Using GPAW 26.7.0 with r2SCAN, we calculate the effective electron mass of 13 crystals that contain oxygen one by one until one comes to 0.48 mₑ, within 0.02 mₑ.

The table lists the band gap for each candidate, taken from earlier calculations.

| candidate | structure | band gap (eV) |
|---|---|---|
| AlGaCu2O4 | P-3m1 | 1.615 |
| TaPb2BiO6 | Fm-3m | 0.813 |
| Ge2SnS2O4 | P1 | 2.238 |
| CaTiSO2 | P4/mmm | 1.221 |
| Hf2N2O | C2/c | 2.506 |
| Ba2BiSbO6 | Fm-3m | 2.191 |
| Ca6Si2SO | C2/m | 0.903 |
| Zn2As2O7 | C2/m | 2.728 |
| ZrSi3O8 | Fmm2 | 5.423 |
| CaHgC2O6 | R-3 | 2.652 |
| GaInCu2O4 | P-3m1 | 0.776 |
| ScNbSi2O8 | I-4m2 | 3.385 |
| LaYCu2O4 | P2/m | 2.604 |

For crystals that contain oxygen, earlier results link a larger band gap to a larger effective electron mass in most cases. Candidates are picked with this in mind.

Starting with ScNbSi2O8, we obtain 2.11 mₑ. Since the value is above the target, we turn to GaInCu2O4, with a smaller band gap of 0.776 eV. It returns 0.47 mₑ. With this, the crystal that was looked for is found.